Calculations with VASP at the r2SCAN level were used to find the share of Si replaced by Ga for which the distance to the site's neighbours of Si (C2/m) lies within 0.0050 Å of 2.4981 Å. Only a fixed set of settings could be run, namely 0, 3.12, 6.25 and 12.5 %.

A first run at 6.25 % resulted in 2.4359 Å. Too low a value and no indication of direction led to a second run, at 12.5 %, which yielded 2.4981 Å. With this value inside the tolerance, I ended the search, having made two runs.